## Choosing the biaxial strain in the (001) plane for a target in-plane stress in Sc5InN6 (C2/m)

This section looks for the biaxial strain in the (001) plane that brings the in-plane stress of Sc5InN6 (C2/m) to −6.5 GPa within 0.6 GPa. Each run is a PBE calculation in VASP. The available settings are -1.6, -0.8, +0.8 and +1.6 %. Nothing in between can be computed.

We start at +0.8 % and get 2.9 GPa.

The result so far is too high. Since more stretching needs more tensile stress, the next run uses −1.6 %, which gives −6.9 GPa.

The run at −1.6 % gives −6.9 GPa, which is within tolerance. The search took two runs.